### A search among crystals of space group Amm2 for a chosen net spin moment per atom

The task is to find, among 11 crystals of space group Amm2, one with a net spin moment per atom of 1.90 μB, within 0.07 μB. Candidates are calculated one after another with r2SCAN in the unnamed code. The atomic positions and cell shapes had already been relaxed with PBEsol, not with the method used for these calculations.

The table below gives the density of states near the Fermi level for each candidate, taken from earlier calculations.

| candidate | DOS within 0.2 eV of the Fermi level (states/eV per atom) |
|---|---|
| VMnB2 | 0.388 |
| NbMnB2 | 0.290 |
| Fe3CoCuPd | 0.600 |
| FeNiB2 | 0.263 |
| Fe3NiSi2 | 0.426 |
| Y2Mn2AlSb | 0.511 |
| Fe3CoNiPd | 0.801 |
| TaMnB2 | 0.255 |
| Fe3CoAuPd | 0.584 |
| FeNi3B4 | 0.329 |
| Ta2Cr3CN4 | 0.308 |

Earlier results for crystals of space group Amm2 show that those with a higher density of states near the Fermi level mostly have a larger net spin moment per atom, and we use this to guide the choice.

We start with Fe3CoAuPd, which gives 1.82 μB. This is too low, so we move to a crystal with a higher density of states near the Fermi level: Fe3CoCuPd, with 0.600 states/eV per atom. It gives 1.77 μB. This goes against the rule: Fe3CoCuPd is further from the target, not closer. The density of states near the Fermi level evidently does not decide everything, and the search goes on. Because the last result is too low, the next choice is Fe3CoNiPd, a crystal with a higher density of states near the Fermi level (0.801 states/eV per atom). It gives 1.87 μB. The result is within the tolerance, so this is the crystal we were looking for.